The question is which biaxial strain in the (0001) plane gives CoNi2Cu2 (R3m) an in-plane stress of 2.9 GPa, with a tolerance of 0.6 GPa. Runs with MACE-MPA-0 in MACE 0.3.16 settle it. The calculations cover only the settings -1.5, -0.75, +0.75 and +1.5 %.

We start the search at +1.5 %, which gives 5.0 GPa.

The value so far is too high. Since more stretching needs more tensile stress, the next run moves to +0.75 %, which gives 2.6 GPa. Here the result reaches the target of 2.9 GPa within the tolerance, and the search ends.